# Setting the density of BaSn2PbO6 (P4/mmm) by adjusting the biaxial strain in the (001) plane

At what biaxial strain in the (001) plane does BaSn2PbO6 (P4/mmm) reach a density of 7.738 g/cm³, to within 0.020 g/cm³? Calculations with SevenNet-0 in SevenNet 0.13.0 answer this. We can run calculations at -1.6, -0.8, 0, +0.8 and +1.6 % and at no other settings.

The first run, at −1.6 %, gives 7.999 g/cm³. So far the result is too high, and we know that stretching a crystal usually lowers its density. That points to 0 % as the next setting. It gives 7.830 g/cm³. A linear estimate from the last two runs gives about +0.87 %. The nearest setting we can use is +0.8 %, and it yields 7.745 g/cm³. The result lies within the tolerance, which ends the search after three runs.